### Locating a prescribed Debye temperature among crystals of four elements

Question: which of the 11 crystals of four elements has a Debye temperature of 435.28 K, within 10.00 K? The Debye temperature is calculated with PET-OMat-S in UPET 0.3.1, one candidate at a time. The table gives the known mean atomic mass of each candidate.

```
candidate    structure  mean atomic mass (u)
Nb3Co6PtW3          Cm                106.07
Co2AuPdGe4          Pm                 88.97
Ga4SbAs2P           Pm                 72.68
Al3Mo3SiGe2         C2                 60.24
ScZrMnCo          P4mm                 62.51
MgCdHg3Te5        Imm2                137.65
Zr3V2CN4          R-3m                 44.36
Zn6Te3SeS2        P31m                 76.51
TaNi6Ir2Si3         Pm                 83.48
Y6ScAlN8          C2/m                 44.84
MnNi4Pd2Pt        P4mm                 87.20
```

In earlier results for crystals of four elements, the Debye temperature is mostly lower where the mean atomic mass is higher. This is used to select among the candidates.

First candidate: Ga4SbAs2P, with a Debye temperature of 311.22 K.

The result falls short of the target. Next: Y6ScAlN8, whose mean atomic mass is lower (44.84 u). Result: 602.55 K.

The linear estimate for the mean atomic mass is about 60.82 u, and of the remaining candidates Al3Mo3SiGe2 comes nearest, with 60.24 u. It gives 514.09 K.

Since the last result is too high, the next candidate has a higher mean atomic mass: ScZrMnCo, at 62.51 u, giving 359.78 K.

After four runs, the search ends without a match. The results and the search rule place the required mean atomic mass between 60.24 u and 62.51 u, and none of the untried candidates falls in that range. The nearest value obtained is ScZrMnCo's, 359.78 K.